For La (hcp), the question is which pressure yields a lattice parameter c of 5.8600 Å, within 0.0200 Å. The answer is sought through r2SCAN calculations performed with VASP. Results can be obtained at 0, 2, 4 and 8 GPa. Intermediate or additional settings are not available.

The search begins at 0 GPa, which gives 5.9869 Å. At this stage the result is too high. It is known that pressure usually shortens the lattice parameters. The search therefore moves to 2 GPa, where the value is 5.8667 Å. This lies within the tolerance, and the search ends here.